At which strain along [1-100] under uniaxial stress does the volume per atom of AlIn3O6 (R3) reach 12.037 Å³, within 0.004 Å³? To answer this, calculations with SevenNet-0 in SevenNet are run at several settings. The calculations, however, can only be carried out at -0.75, 0, +0.75 and +1.5 %, and at no other settings.

We begin at 0 %, where the calculation yields 12.011 Å³. The result up to this point is too low. It is known that stretching a crystal usually gives it more volume, so the setting has to be shifted accordingly, and with +1.5 % the calculation gives 12.066 Å³. From the last two points, a straight line hits the target at about +0.71 %. Running at +0.75 %, as close as the settings allow, yields 12.039 Å³. This meets the target of 12.037 Å³ within the tolerance, and so the search is finished.